The minimum direct gap across crystals with the spinel structure that contain oxygen and the search for a match

Among 11 crystals with the spinel structure that contain oxygen, we look for one with a minimum direct gap of 2.93 eV, within 0.10 eV, calculating the minimum direct gap with PBE in FLEUR MaX-R8.1 for one candidate at a time. Structural relaxation was carried out separately, with PBEsol, ahead of these calculations.

Below, the candidates are listed together with their known mean atomic mass.

```
candidate  mean atomic mass (u)
Mg2TiO4                      23
Mg2GeO4                      26
Li2WO4                       37
ZnAl2O4                      26
MgIr2O4                      68
MgIn2O4                      45
ZnIn2O4                      51
Sc2CdO4                      38
Sc2ZnO4                      31
ZnGa2O4                      38
MgSc2O4                      25
```

In earlier results for crystals with the spinel structure that contain oxygen, candidates with a higher mean atomic mass mostly had a smaller minimum direct gap, so we let the mean atomic mass steer the search.

The search starts with ZnIn2O4, which gives 1.37 eV.

The result falls short of the target, which points to a lower mean atomic mass. We therefore take Li2WO4 (37 u) and obtain 4.72 eV.

The last two results, joined by a straight line, suggest a mean atomic mass of about 44 u. Among the remaining crystals, MgIn2O4 with 45 u is closest. Its result is 2.05 eV.

To bring the result up, we pick a crystal with a lower mean atomic mass, namely Sc2CdO4 (38 u), and obtain 2.90 eV.

The result falls within the tolerance, so this is the crystal the search was after.